The task is to find the biaxial strain in the (0001) plane that gives MgS (P3m1) a minimum direct gap of 3.13 eV, to within 0.02 eV. The runs use PBEsol+D3(BJ) in SIESTA 5.4.2. Calculations are available only at the following settings: -1, 0, +1 and +2 %.

A first calculation at 0 % yields 3.43 eV. Since the result is too high and one run cannot tell the direction, a second run follows at -1 %. It gives 3.45 eV. Since the last step led away from the target, we turn to +2 % and obtain 3.13 eV. With this value inside the tolerance, no further runs are needed.